We have 9 elemental crystals. We want one whose product of resistivity and mean free path is 12.506 ×10⁻¹⁶ Ω m², give or take 0.400 ×10⁻¹⁶ Ω m². Candidates are calculated one by one with PBEsol in GPAW. We start from known values. Earlier calculations give the volume per atom listed here for each candidate.

| candidate | volume per atom (Å³) |
|---|---|
| Cd (P6_3/mmc) | 20.641 |
| Nb (bcc) | 17.455 |
| Y (P6_3/mmc) | 30.768 |
| Ta (bcc) | 17.699 |
| Li (fcc) | 20.355 |
| Na (bcc) | 36.251 |
| Zr (fcc) | 22.157 |
| Lu (hcp) | 27.520 |
| Ba (bcc) | 58.427 |

We use a rule from earlier results for elemental crystals. A larger volume per atom usually comes with a larger product of resistivity and mean free path. This guides the choice.

We begin with Nb. It gives 3.835 ×10⁻¹⁶ Ω m². The result is below the target. We move to Na, with a larger volume per atom of 36.251 Å³. Its result is 14.007 ×10⁻¹⁶ Ω m². Drawing a straight line through the last two results suggests a volume per atom of about 33.477 Å³. Next is Y, which comes nearest with 30.768 Å³. It returns 12.334 ×10⁻¹⁶ Ω m². This crystal meets the target of 12.506 ×10⁻¹⁶ Ω m². The search is complete.